Which of 12 crystals of space group C2/m that contain palladium has a bulk modulus of 99 GPa, within 5 GPa? The bulk modulus is calculated with PET-OMat-S in UPET 0.3.1, one candidate at a time.

Formation energy for each candidate, from earlier calculations:

| candidate | formation energy (eV/atom) |
|---|---|
| Cu2Pd5 | -0.0673 |
| MnCoPd2 | -0.0082 |
| Cd4Pd3 | -0.2254 |
| Fe3Ni2Pd | 0.0080 |
| AgAuPd2 | -0.0877 |
| Pd3Pt2 | -0.0415 |
| AgHgPd2 | -0.0790 |
| Cu3Au4PdSn4 | -0.1694 |
| HgPdPtTe3 | -0.3548 |
| Au4Pd | -0.0766 |
| Ni3Pd2 | 0.0322 |
| Co3PdSi8 | -0.3991 |

Within crystals of space group C2/m that contain palladium, earlier results suggest that a higher formation energy mostly means a higher bulk modulus. Candidates picked with that in mind.

The first crystal calculated is Au4Pd, giving 142 GPa. That is above the target. Moved to a lower formation energy with Cu3Au4PdSn4, at -0.1694 eV/atom. Result: 92 GPa. That is below the target. Moved to a higher formation energy with AgAuPd2, at -0.0877 eV/atom. Result: 136 GPa. Nothing found after three runs. The results and the guiding rule place the wanted formation energy between -0.1694 eV/atom and -0.0877 eV/atom. No candidate left untried lies there. Nearest was Cu3Au4PdSn4, with 92 GPa.